The task is to find which of 10 crystals of two elements has a phonon-limited resistivity at 300 K of 24.54 μΩ cm, within 0.90 μΩ cm. We calculate the phonon-limited resistivity at 300 K one candidate at a time with PBEsol in the unnamed plane-wave code.

The table below lists the Drude plasma energy of each candidate from earlier calculations.

| candidate | Drude plasma energy (eV) |
|---|---|
| GaAg3 (P-3m1) | 8.24 |
| Pt2W (Cmcm) | 3.81 |
| MoB2 (I4_1/amd) | 7.16 |
| ScTe (NiAs type) | 3.22 |
| CuIr (P-3m1) | 6.36 |
| MgAg (CsCl type) | 8.51 |
| RuMo (R-3m) | 8.74 |
| NbRe2 (CdI2 type) | 8.38 |
| AgPd (WC type) | 6.45 |
| WN (Cm) | 2.36 |

Within crystals of two elements, a higher Drude plasma energy mostly means a lower phonon-limited resistivity at 300 K, as earlier results show. This trend steers the selection.

The search begins with AgPd. Its phonon-limited resistivity at 300 K comes out at 3.35 μΩ cm. Too low. The next choice is WN, with a lower Drude plasma energy of 2.36 eV, and it returns 24.01 μΩ cm. The result lies within the tolerance, so this is the crystal we look for, found after two runs.